**Finding the biaxial strain in the (10-10) plane that gives TaNbN2 (P-6m2) a target volume per atom**

For TaNbN2 (P-6m2), the volume per atom should come to 10.945 Å³, within 0.030 Å³. Calculations with PBEsol in GPAW determine the biaxial strain in the (10-10) plane needed. Calculations are available only at the following settings: 0, +1.2, +2.4 and +3.6 %.

At 0 %, the result is 10.419 Å³.

The value so far is too low. Since stretching a crystal usually gives it more volume, the next run moves to +2.4 %, which gives 10.764 Å³.

The linear estimate from the last two runs is about +3.7 %. We take +3.6 %, the nearest setting available, and obtain 10.940 Å³.

The result is close enough to the target of 10.945 Å³, and the search stops here.

The table below lists every run described above, in the order in which it was made.

| strain (%) | volume per atom (Å³) |
|---|---|
| 0 | 10.419 |
| 2.4 | 10.764 |
| 3.6 | 10.940 |